We want the in-plane stress of Mg2CdO3 (C2/m) to come to 2.6 GPa, within 0.5 GPa, by changing the biaxial strain in the (100) plane. Calculations with LDA in SIESTA 5.4.2 show when it does. Only the settings -1.5, -0.75, +0.75 and +1.5 % are available for runs.

The search begins at -0.75 %, which gives -2.6 GPa. The value is too low. Since more stretching needs more tensile stress, the next setting to try is +1.5 %, which gives 4.4 GPa. Draw a straight line through the last two results: it hits the target near +0.92 %. The nearest setting we can use is +0.75 %, and it gives 2.3 GPa. This is within the tolerance, so the search stops here.

All runs described so far are collected in the following table in the order of calculation.

```
strain (%)  in-plane stress (GPa)
-0.75                        -2.6
1.5                           4.4
0.75                          2.3
```